### Matching the minimum direct gap of CsPbBrCl2 (P4/mmm) to a target value through the biaxial strain in the (100) plane

For CsPbBrCl2 (P4/mmm), the biaxial strain in the (100) plane giving a minimum direct gap of 1.85 eV (within 0.01 eV) is determined by a series of PBE runs in Quantum ESPRESSO. No settings other than -2.4, -1.2, 0, +1.2 and +2.4 % were considered in the runs.

The first calculation, at 0 %, results in 1.89 eV. The value exceeds the target, but the direction of change cannot be told from a single run. A further run at +2.4 % gives 1.96 eV. Linear estimation from the last two results gives about -1.4 %. At -1.2 %, the nearest setting available, 1.85 eV is obtained. The target of 1.85 eV is met within the tolerance, and the search is stopped.